Search among 13 films that contain oxygen for an ionisation energy of 9.210 eV, tolerance 0.200 eV. Method: HSE06 in VASP, one candidate per run. All geometries come from a prior relaxation with PBEsol.

From earlier calculations, the band gap of every candidate is known. It is listed below.

| candidate | crystal structure | film | band gap (eV) |
|---|---|---|---|
| TiZnO3(10-11) | R-3 | 8.4 Å | 4.4 |
| SnSiO4(010) | P2_1/c | 9.1 Å | 3.8 |
| CdBiBrO2(010) | P2_1/m | 6.3 Å | 4.1 |
| HfNb2O6(001) | P4_2/mnm | 4.5 Å | 3.0 |
| Sc2InCu3O6(11-20) | – | 10 Å, In at the surface | 2.0 |
| ThZrAg2P2O2(100) | – | 8 Å, Zr at the surface | 0.7 |
| SiO2(100) | P4_12_12 | 7.6 Å | 7.4 |
| Al3GaO6(0001) | – | 9 Å, Ga at the surface | 5.6 |
| LaTaO4(001) | P2_1/c | 11.5 Å | 5.4 |
| Gd2O3(0001) | P-3m1 | 17.5 Å | 5.3 |
| Lu2Si2O7(110) | C2/m | 5.3 Å | 5.2 |
| Ca4P2O(100) | I4/mmm | 4.5 Å | 1.6 |
| Al2O3(0001) | – | 9 Å, Al at the surface | 6.5 |

The choice follows a trend seen in earlier results. For films that contain oxygen, those with a larger band gap mostly have a higher ionisation energy.

The first run is on Gd2O3(0001). It gives 6.951 eV.

The result is below target. We move to a larger band gap and pick SiO2(100) (7.4 eV). Result: 9.372 eV.

This is the crystal in question, and the search is done.